Among 10 crystals of four elements, we look for a formation energy of -1.6018 eV/atom within 0.1000 eV/atom, running MACE-MPA-0+D3(BJ) calculations in MACE 0.3.16 for one candidate at a time. Below, we list the mean atomic mass of each candidate, available before the search.

| candidate | mean atomic mass (u) |
|---|---|
| Al2GaBAs4 (Pm) | 54 |
| La3YAl4O12 (Im-3m) | 40 |
| Mg4TiSnO8 (P2/m) | 28 |
| BaCaZr2O6 (I-42m) | 46 |
| LaYAl2O6 (P-3m1) | 38 |
| ZrHf4Ti3S16 (P-3m1) | 61 |
| Na2Sb2TeSe3 (Pm) | 82 |
| AlGaCu2O4 (P-3m1) | 36 |
| KHf2TiO6 (Amm2) | 54 |
| As4Te4SeS (P2/m) | 92 |

For crystals of four elements, earlier results show that the formation energy mostly rises with the mean atomic mass, with a higher mean atomic mass giving a higher formation energy. This steers the search.

1. Our first calculation, for LaYAl2O6, yields a formation energy of -3.3650 eV/atom.
2. We are below the target and move to a higher mean atomic mass: ZrHf4Ti3S16, at 61 u, yields -1.5572 eV/atom.

The result identifies this crystal as the one sought, which completes the search.